The task is to find, among 8 crystals that contain gallium, a crystal with a band gap of 0.825 eV give or take 0.040 eV. We work through the candidates one by one, using PBE+U in Quantum ESPRESSO. The crystal structures had been relaxed beforehand with PBE.

For every candidate, the mean atomic mass is known in advance and listed below.

| candidate | structure | mean atomic mass (u) |
|---|---|---|
| AlGaCu2Se4 | P-3m1 | 67.46 |
| AlGaCu2O4 | C2/m | 35.97 |
| MgZnGa4O8 | F-43m | 35.47 |
| Al2GaIn3Cu6O12 | P-31m | 43.39 |
| GaInCu2O4 | P-3m1 | 46.95 |
| AlGaCu2O4 | P-3m1 | 35.97 |
| AlGa2In3Cu6O12 | P-31m | 45.17 |
| AlGaCu2S4 | P-3m1 | 44.00 |

We can use what earlier results tell us about crystals that contain gallium. In these, the ones with a higher mean atomic mass mostly have a smaller band gap, and this steers the search.

Starting with MgZnGa4O8, we find a band gap of 2.736 eV. That is too high, so next we take a crystal with a higher mean atomic mass: AlGaCu2Se4, whose mean atomic mass is 67.46 u. It gives 0.562 eV. We are too low, which points to a crystal with a lower mean atomic mass. With 46.95 u, GaInCu2O4 fits, and it gives 0.697 eV. The value lies below the target, so we turn to AlGa2In3Cu6O12, whose mean atomic mass of 45.17 u is lower. It comes out at 0.843 eV. With that, this crystal meets the target of 0.825 eV, and no further candidates need checking.